Choice of biaxial strain in the (001) plane for a required minimum direct gap in Al3Ga3SbAs5 (Cm)

For Al3Ga3SbAs5 (Cm), which biaxial strain in the (001) plane gives a minimum direct gap of 0.27 eV within 0.01 eV? Calculations with PBE in GPAW answer this. Results can be obtained only for -1, 0, +1 and +2 %.

At −1 %, the first calculation gives 0.44 eV. Too high on the first run, which used an end setting. The remaining settings all lie on one side. Next: +1 %. Result: 0.35 eV. The last two points, joined by a straight line, hit the target near +2.8 %. Next run: +2 %. Result: 0.27 eV. That meets the target of 0.27 eV within the tolerance. No further runs are needed.